Which of the 15 crystals of three elements reaches a shear modulus of 56.02 GPa, within 4.00 GPa? We answer this by calculating candidates one at a time with r2SCAN+rVV10 in the unnamed plane-wave code. For each candidate, the mean nearest-neighbour distance is known from previous calculations, as listed below.

| candidate | mean nearest-neighbour distance (Å) |
|---|---|
| SnPbTe2 (P4/mmm) | 3.207 |
| GePbSe2 (R3m) | 2.685 |
| ZnCoTe2 (P-4m2) | 2.645 |
| W3MoO8 (P-6m2) | 2.031 |
| AlInO3 (cubic perovskite) | 1.980 |
| Mg3ZnO4 (Cmmm) | 2.094 |
| PbGeO3 (Cmcm) | 2.032 |
| GaInAs2 (R3m) | 2.492 |
| Cr2CdS4 (spinel) | 2.427 |
| SnPbO3 (Cmcm) | 2.157 |
| GePb3Se4 (C2/m) | 2.653 |
| Mg3ZnO4 (R-3m) | 2.099 |
| Mg3SnO (Pm-3m) | 2.346 |
| Pb3I5Br (P3m1) | 3.193 |
| Al3NiPt (P3m1) | 2.468 |

We let earlier results guide the search. For crystals of three elements, those with a larger mean nearest-neighbour distance have mostly shown a lower shear modulus. For the first candidate, AlInO3, the result is 106.15 GPa. Since the value is too high, we picked GaInAs2, which has a larger mean nearest-neighbour distance of 2.492 Å. The result is 35.50 GPa. The last two results define a straight line that reaches the target at a mean nearest-neighbour distance of about 2.343 Å. Among those left, Mg3SnO is closest (2.346 Å), and its result is 54.61 GPa. This is within the tolerance, so this crystal is the one sought.